Using Quantum ESPRESSO 7.5 with PBEsol, we search for the pressure that brings the lattice parameter a of Sr2TiO4 (I4/mmm) to 3.847 Å within 0.003 Å. The accessible settings are restricted to 0, 2, 4 and 8 GPa.

Starting at 0 GPa gives 3.867 Å. The current value is too high, and pressure usually shortens the lattice parameters. The search therefore moves to 4 GPa, with 3.833 Å. A linear estimate from the last two runs points to about 2.4 GPa. We run the nearest setting, 2 GPa, and obtain 3.849 Å. This is within tolerance of the target, and no further runs are needed.